### Which of the crystals of three elements has the wanted Young's modulus

We search 13 crystals of three elements for one whose Young's modulus equals 115.3 GPa within 10.0 GPa. Each candidate in turn gets a calculation with MACE-MPA-0 in MACE 0.3.16.

Earlier calculations give the volume per atom of each candidate, as the following table lists.

<table>
<tr><th>candidate</th><th>structure</th><th>volume per atom (Å³)</th></tr>
<tr><td>Al4AsP3</td><td>Cm</td><td>21.27</td></tr>
<tr><td>BaLiP</td><td>P-62m</td><td>25.61</td></tr>
<tr><td>HfTaC2</td><td>P4/nmm</td><td>11.77</td></tr>
<tr><td>TiNbRh4</td><td>F-43m</td><td>15.50</td></tr>
<tr><td>LuGaO3</td><td>R3</td><td>12.15</td></tr>
<tr><td>YCoNi4</td><td>Cmmm</td><td>13.73</td></tr>
<tr><td>CoNi2B3</td><td>C2/m</td><td>7.90</td></tr>
<tr><td>TiSnS4</td><td>Imma</td><td>22.18</td></tr>
<tr><td>ScNbO4</td><td>Cmmm</td><td>12.30</td></tr>
<tr><td>Si2PbC3</td><td>P3m1</td><td>13.05</td></tr>
<tr><td>Fe4Co3Ni</td><td>Im-3m</td><td>11.67</td></tr>
<tr><td>Na3LiCl4</td><td>P-43m</td><td>28.35</td></tr>
<tr><td>Th3HfPd12</td><td>P-3m1</td><td>18.06</td></tr>
</table>

Among crystals of three elements, a larger volume per atom mostly goes with a lower Young's modulus, as earlier results show. The search uses this to choose its candidates. Starting with CoNi2B3, we find a Young's modulus of 293.2 GPa. Since the value is too high, we choose TiNbRh4, with a larger volume per atom of 15.50 Å³. The calculation gives 209.8 GPa. A linear estimate from the last two results points to a volume per atom near 24.11 Å³. The closest remaining candidate is BaLiP (25.61 Å³), which yields 30.6 GPa. The last two points, on a straight line, place the target near a volume per atom of 20.83 Å³. We choose Al4AsP3, whose volume per atom of 21.27 Å³ comes closest, and obtain 111.2 GPa. With this result, the search has found the crystal it needs.